Searching among crystals of three elements for a given mean nearest-neighbour distance

We look among 9 crystals of three elements for one with a mean nearest-neighbour distance of 2.040 Å, within 0.040 Å. The candidates are calculated one after the other with TPSS, using VASP 6.6.1. The mean atomic mass of each candidate is known already. The values are these:

| candidate | mean atomic mass (u) |
|---|---|
| SiGeO4 (P-42_1m) | 27.5 |
| Al2AsN (Cm) | 35.7 |
| Si3GeC2 (P6_3mc) | 30.2 |
| MnAlCu2 (Heusler) | 52.3 |
| Nb6AlIn (Pm-3) | 87.4 |
| BaPtSn (P-6m2) | 150.4 |
| InIrBi (half-Heusler) | 172.0 |
| LiAlO2 (I4_1/amd) | 16.5 |
| MgHgS2 (P-4m2) | 72.3 |

For crystals of three elements, previous results indicate that the mean nearest-neighbour distance is mostly larger where the mean atomic mass is higher. The search makes use of this when choosing the next crystal.

1. The search begins with Nb6AlIn, for which the calculation gives 2.632 Å.
2. As the result lies above the target, the next choice is LiAlO2, with a lower mean atomic mass of 16.5 u. It gives 1.902 Å.
3. From the last two results, a straight line suggests a mean atomic mass of about 29.9 u. The remaining candidate closest to this is Si3GeC2 (30.2 u), giving 1.978 Å.
4. Assuming a straight line through the last two results gives an estimated mean atomic mass of 41.4 u. Of the candidates still open, Al2AsN, with 35.7 u, is closest. It gives 2.050 Å.

Since this agrees with 2.040 Å, the crystal sought has been found, after four runs.